This example shows how to search 10 films with (100) faces for an electron affinity of 4.777 eV, to within 0.090 eV, by calculating the electron affinity of one candidate at a time with PBE+D3 in VASP. A separate method, PBE, was used to relax the crystal structures before these calculations were run. Earlier calculations give the band gap for every candidate, as shown here.

| candidate | crystal structure | film | band gap (eV) |
|---|---|---|---|
| GaCuS2(100) | Pmn2_1 | 3.8 Å | 1.13 |
| AlGaInAs3(100) | Imm2 | 8.3 Å | 1.04 |
| Na4AgCl5(100) | Immm | 8.0 Å | 2.53 |
| SrI2(100) | Pnma | 18.9 Å | 3.84 |
| Si2PbC3(100) | Imm2 | 9.8 Å | 0.20 |
| AlGa2P3(100) | Imm2 | 11.7 Å | 1.25 |
| SiO2(100) | P4_12_12 | 7.6 Å | 5.46 |
| Mg2SnO4(100) | Pbam | 7.8 Å | 1.68 |
| Al2InAs2P(100) | Imm2 | 8.2 Å | 1.24 |
| Al2AsP(100) | P-4m2 | 9.9 Å | 0.85 |

Among films with (100) faces, a larger band gap has mostly gone with a smaller electron affinity in earlier results, and this helps us decide what to try next.

First, Na4AgCl5(100): the calculation gives 3.107 eV. Since the value is too low, we look for a smaller band gap. Si2PbC3(100) has 0.20 eV, and its result is 4.835 eV. This is close enough, so this crystal is our answer after two runs.